Here we look for a pressure that brings the effective hole mass of HfSnO4 (P-4m2) to 1.54 mₑ. The tolerance is 0.01 mₑ. The runs use r2SCAN in VASP 6.6.1. Only a fixed set of settings can be run: 0, 3, 6, 9 and 12 GPa.

At 0 GPa, the first run gives 1.70 mₑ. Since the first setting was at the end of the list and gave a value that is too high, the remaining settings all lie on one side. We take 6 GPa. The result is 1.59 mₑ.

Using a straight line through the last two runs, we expect the target near 8.7 GPa. The closest setting is 9 GPa, and it gives 1.54 mₑ. Good, that is within the tolerance. No more runs are needed.